The question is at which thickness of a film with (001) faces the band gap of MgO (rock salt) reaches 3.31 eV, within 0.02 eV. Calculations with PBE+D3(BJ) in Quantum ESPRESSO provide the answer. Before the calculations, the structures were relaxed with PBE. Only the settings 4.2, 8.5, 12.7 and 17 Å can be examined, as the runs are restricted to these values.

The first calculation, at 8.5 Å, gives 3.54 eV.

This is too high, and a single run does not show in which direction to move, so a second calculation is made at 12.7 Å. It gives 3.62 eV.

The last step went in the wrong direction, so the next calculation is made on the other side, at 4.2 Å. It gives 3.32 eV.

That result falls within the tolerance, which brought the search to an end.